# Searching crystals that contain gallium for a chosen minimum direct gap

The question was which of 11 crystals that contain gallium reaches a minimum direct gap of 2.4 eV within 0.1 eV, and we answered it by calculating one candidate at a time with r2SCAN+D4 in the unnamed plane-wave code.

From earlier calculations, the candidates have the following values of volume per atom.

| candidate | volume per atom (Å³) |
|---|---|
| GaCuO2 (R-3m) | 10.78 |
| Zn2GaPN4 (I-4) | 10.48 |
| Ga4CN2O (I-42m) | 11.64 |
| GaBPN (P-6m2) | 16.51 |
| Ga4AsP3 (Amm2) | 20.60 |
| Mg2GaIn3O8 (R-3m) | 12.09 |
| GaInN2 (P-4m2) | 13.24 |
| Al2Ga3SbAs4 (R3m) | 23.72 |
| Ga2BP3 (Imm2) | 16.87 |
| Li3Al2GaO6 (C2/m) | 8.19 |
| Ga5InN6 (P3m1) | 11.92 |

Among crystals that contain gallium, a larger volume per atom has mostly gone with a smaller minimum direct gap in earlier results, and this guides which candidate to try.

For Ga4CN2O, the first candidate, the minimum direct gap is 2.1 eV.

Since the result is too low, we chose Zn2GaPN4, whose volume per atom is smaller at 10.48 Å³, and obtained 3.5 eV.

The value is above the target, and the next candidate therefore has a larger volume per atom. For GaCuO2, with 10.78 Å³, the result is 2.2 eV.

Taken together, the results so far and the rule guiding the search place the wanted crystal at a volume per atom between 10.48 Å³ and 10.78 Å³, but none of the remaining untried candidates falls in that range. The closest result was that of GaCuO2, at 2.2 eV, so the search ends here after three runs without a match.